Which share of Ge replaced by Zr gives Si3Ge3N8 (R-3m) a formation energy of -0.349 eV/atom, within 0.030 eV/atom? We find out by calculation with PBE in Quantum ESPRESSO. Only the settings 0, 33.3, 66.7 and 100 % are open to us.

The starting point is 100 %. There the value is -0.906 eV/atom. The search starts at the edge of the range of settings. That first value is already too low. So every remaining candidate lies on one side. Next comes 33.3 %. The result is -0.476 eV/atom. Draw a straight line through the last two results. It meets the target near 14 %. We run the nearest setting, 0 %, and get -0.358 eV/atom. The target was -0.349 eV/atom. This result lies within the tolerance, so we stop after three runs.

Below, each run appears once, in the order in which it was made.

```
share replaced (%)  formation energy (eV/atom)
100                                     -0.906
33.3                                    -0.476
0                                       -0.358
```